At which biaxial strain in the (0001) plane does the mean nearest-neighbour distance of Ge3Sn3N8 (R-3m) hit 2.084 Å, within 0.001 Å? We find out by running SevenNet-0 calculations in SevenNet. The settings available for runs are 0, +0.75, +1.5 and +2.25 %, and only those.

At 0 %, the first result is 2.060 Å. So far the result is too low. We know that stretching a crystal usually moves its atoms apart, so that points to +0.75 % as the next setting. It gives 2.068 Å. From the last two runs, a linear estimate lands at about +2.25 %. The closest setting we can use is +2.25 %. Result: 2.084 Å. Good enough: it is inside the tolerance band around 2.084 Å, so no further runs are needed.

All of the runs mentioned so far are summarised below, in the sequence in which they were made.

| strain (%) | mean nearest-neighbour distance (Å) |
|---|---|
| 0 | 2.060 |
| 0.75 | 2.068 |
| 2.25 | 2.084 |